## Finding a crystal with a given degree of spin polarisation near the Fermi level among crystals of space group Pm-3m

Among 10 crystals of space group Pm-3m, which one has a degree of spin polarisation near the Fermi level of 48 %, within 2 %? Calculations with PBE in FLEUR check one candidate at a time. Before these calculations, the structures were relaxed with PBEsol.

For every candidate, the mean atomic mass is already available:

| candidate | mean atomic mass (u) |
|---|---|
| ErRh3C | 98 |
| MgCo3C | 43 |
| Co4N | 50 |
| DyRh3C | 97 |
| Cr4CN3 | 33 |
| ZnFe3C | 49 |
| HfCr3N4 | 49 |
| GaFe3C | 50 |
| Mn3SnC | 59 |
| Cr4C3N | 32 |

Earlier results for crystals of space group Pm-3m show that a higher mean atomic mass mostly goes with a higher degree of spin polarisation near the Fermi level. We use this to choose.

The calculation for ZnFe3C comes first. It gives a degree of spin polarisation near the Fermi level of 72 %. Above the target. The next candidate, Cr4C3N, has a lower mean atomic mass of 32 u. It gives 43 %. From the last two results, a straight line points to a mean atomic mass near 35 u. Cr4CN3 is nearest among the rest, at 33 u. It gives 40 %. This is further from the target, not closer. So the mean atomic mass is not the only factor. We go on with the search after Cr4CN3. Since the result is too low, a higher mean atomic mass is required. The candidate MgCo3C (43 u) gives 48 %. This crystal matches the target. The search ends.